We searched for the strain along [100] under uniaxial stress that brings the band gap of MgZnCdO3 (Imm2) to 0.772 eV within 0.006 eV, using PBE in ABINIT 10.8.3. The possible settings are -3, -1.5, 0, +1.5 and +3 %, and no others.

At 0 %, the starting value is 0.805 eV. Since the value is too high and one run leaves the direction open, we test +3 % and get 0.860 eV. A straight line through the last two runs reaches the target near -1.8 %. The nearest available setting, -1.5 %, gives 0.771 eV. That matches 0.772 eV within tolerance, so the search stops here, after three runs.